The pressure is varied for Fe2GeP (P-6m2). The aim is a volume per atom of 11.862 Å³, with a tolerance of 0.030 Å³. VASP 6.6.1 computes each run with PBEsol. Only the following settings can be computed: 0, 2.5, 5, 7.5 and 10 GPa.

A run at 0 GPa comes first. It returns 12.298 Å³.

The value so far is too high. We know that pressure lowers the volume per atom. The next setting is therefore 2.5 GPa. It gives 12.148 Å³.

A straight line through the last two runs reaches the target at about 7.3 GPa. The nearest available setting is 7.5 GPa. It gives 11.874 Å³.

The run at 7.5 GPa gives 11.874 Å³, which meets the target. In total, three runs were made.